The task is to find, among 13 crystals of space group Cmcm, one whose density equals 5.23 g/cm³ within 0.20 g/cm³. Each candidate is calculated in turn with SevenNet at the SevenNet-0 level. Each candidate is listed with its mean atomic mass, which is known beforehand.

| candidate | mean atomic mass (u) |
|---|---|
| CaBi2 | 152.7 |
| CaPtO3 | 56.6 |
| ZrNi | 75.0 |
| Cr2WB3 | 53.4 |
| VPO4 | 24.3 |
| SrSi | 57.9 |
| CaIrO3 | 56.1 |
| NaLiH4Cl2O2 | 13.7 |
| NaIO2F2 | 36.6 |
| LaCN2F | 39.6 |
| MnPO4 | 25.0 |
| ZnAl2O4 | 26.2 |
| MgSn2O5 | 42.7 |

Earlier results for crystals of space group Cmcm show that a higher mean atomic mass mostly goes with a higher density. This is used to guide the choice of candidates. Starting with LaCN2F, the result is 4.88 g/cm³. The value falls short of the target. Next, MgSn2O5 is chosen for its higher mean atomic mass (42.7 u), and 5.24 g/cm³ is obtained. The crystal looked for is thus identified, its result matching the target of 5.23 g/cm³.